# Finding the biaxial strain in the (0001) plane that gives ScInPN (P3m1) a target minimum direct gap

The minimum direct gap of ScInPN (P3m1) should come to 1.906 eV, within 0.020 eV. Runs with GLLB-SC in GPAW 26.7.0 search for the biaxial strain in the (0001) plane that gives it. The geometries used here were relaxed with PBE beforehand. Calculations can be done at 0, +0.75, +1.5 and +2.25 % and at no other settings.

Starting at +2.25 % gives 2.196 eV. Because the first run already sits at the end of the available range and its result is too high, the search continues on the one remaining side with +0.75 %, which yields 1.896 eV. This is within tolerance of the target, so the search ends. An interpolation between runs gives about +0.800 % for exactly 1.906 eV.